The mean nearest-neighbour distance of Bi2Sb2Te3Se3 (single layer) should come to 2.883 Å, within 0.002 Å. The biaxial strain in its plane that achieves this is sought with LDA in CP2K 2026.2. At -1.6, -0.8, 0, +0.8 and +1.6 % a run is possible, and at no other setting.

At −1.6 %, the first result is 2.852 Å. So far the result is too low, and stretching a crystal usually moves its atoms apart. That points to 0 %, which gives 2.868 Å. From the last two runs, a linear estimate gives roughly +1.50 %. +1.6 % is the nearest setting on offer, and it yields 2.882 Å. That meets the target: +1.6 %, with 2.882 Å, after three runs.

The table gives every run, in order of execution.

```json
[
  {"strain (%)": -1.6, "mean nearest-neighbour distance (Å)": 2.852},
  {"strain (%)": 0, "mean nearest-neighbour distance (Å)": 2.868},
  {"strain (%)": 1.6, "mean nearest-neighbour distance (Å)": 2.882}
]
```